At which biaxial strain in the (001) plane does the minimum direct gap of Sr2MgWO6 (I4/m) reach 2.969 eV, within 0.006 eV? Calculations with PBEsol in VASP are used to answer this question. Within this study, a crystal can be computed at -1, 0, +1 and +2 % only.

An initial run is made at 0 %, and it gives 3.032 eV. The result is too high. To learn which way the value moves, a second calculation is made at +1 %, which returns 2.994 eV. The two latest results, joined by a straight line, suggest about +1.7 %. At +2 %, the closest available value, the calculation gives 2.971 eV. That is close enough to the target of 2.969 eV, so the search stops after three runs.